### Tuning the minimum direct gap of MgZnO2 (P4/mmm) by biaxial strain in the (001) plane

At which biaxial strain in the (001) plane does the minimum direct gap of MgZnO2 (P4/mmm) come to 3.65 eV, within 0.01 eV? We answer this with calculations using r2SCAN in Quantum ESPRESSO 7.5. The geometries were not relaxed in this step, but earlier with PBEsol. Only the settings -0.75, 0, +0.75 and +1.5 % were available for the calculations.

Starting with 0 %, we get 3.58 eV.

Since the value is too low and one run leaves the direction open, we add a run at -0.75 %, giving 3.65 eV. That is close enough to the target of 3.65 eV, and the search stops after two runs.